Among 15 films with (100) faces, we want one whose band gap comes to 5.09 eV, within 0.20 eV. Calculations run one candidate at a time with r2SCAN in the unnamed code.

Earlier calculations give the mean nearest-neighbour distance of each candidate, listed below.

| candidate | crystal structure | film | mean nearest-neighbour distance (Å) |
|---|---|---|---|
| ThNi(100) | Pnma | 6.9 Å | 2.691 |
| Al2In2S5O(100) | C2 | 18.1 Å | 2.225 |
| CaLi2SiO4(100) | I-42m | 7.5 Å | 1.782 |
| Sc3RuC4(100) | Immm | 8.2 Å | 1.851 |
| LaTaO4(100) | I-4m2 | 10.0 Å | 2.005 |
| ThSiO4(100) | I4_1/amd | 10.7 Å | 1.746 |
| Zr5Ti5Se2O18(100) | – | 10 Å, Se at the surface | 1.968 |
| HfGeSe(100) | P4/nmm | 3.7 Å | 2.591 |
| Al2O3(100) | C2/m | 17.4 Å | 1.783 |
| LaBC(100) | I4mm | 8.0 Å | 1.834 |
| ZrGeO4(100) | C2/m | 16.9 Å | 1.848 |
| Y2Ni2Ge(100) | Immm | 8.2 Å | 2.559 |
| TiTa2Si2(100) | P4/mbm | 9.9 Å | 2.514 |
| TiWO4(100) | I-4m2 | 7.8 Å | 1.883 |
| Sc2O3(100) | C2/m | 5.6 Å | 2.028 |

In earlier results for films with (100) faces, the ones whose mean nearest-neighbour distance is larger mostly have a band gap that is smaller, so the mean nearest-neighbour distance is a useful guide here.

First up is CaLi2SiO4(100), with a band gap of 4.21 eV.

Below the target. ThSiO4(100) has a smaller mean nearest-neighbour distance, 1.746 Å, and gives 4.92 eV.

That matches the target of 5.09 eV, and the search ends after two runs.